The pressure at which the lattice parameter a of HC2 (P2_1/c) comes to 9.6299 Å, within 0.0200 Å, is sought. Calculations were performed with rVV10 in the unnamed code. No settings other than 0, 1, 2 and 3 GPa were considered in the calculations.

A first run is made at 0 GPa. It gives 9.9105 Å. The next run used 1 GPa, which gave 9.7589 Å. This setting was chosen on the side indicated by physics, since pressure usually shortens the lattice parameters and the preceding value was too high.

A linear estimate through the last two results gives about 1.9 GPa. The closest available setting, 2 GPa, is used next and yields 9.6690 Å. Continuing in the same direction, a run at 3 GPa is made, as the last step fell short. It yields 9.5823 Å. Between the neighbouring settings 2 GPa and 3 GPa the result passes through the target 9.6299 Å, but neither setting gives a value within the tolerance. A straight line through the two results meets the target at about 2.5 GPa. The closer setting is 2 GPa, with 9.6690 Å.